**Finding the shear strain between [110] and [001] that gives BaSrZr2O6 (Fm-3m) a chosen band gap**

Let me now determine at which shear strain between [110] and [001] the band gap of BaSrZr2O6 (Fm-3m) equals 3.162 eV to within 0.008 eV. I calculate it with PBEsol, running VASP. Keep in mind that the only settings I am able to compute are 0, +1.12, +2.25 and +3.38 %.

The first run, at 0 %, gives 3.207 eV. My first run used a setting at one end of the range, and the value came out too high. That leaves settings on one side only, so I try +2.25 % next, which gives 3.108 eV. If the value changed linearly, the target would be reached at about +1.0 %. The closest available setting is +1.12 %. It gives 3.160 eV. That is within the tolerance, so I stop here.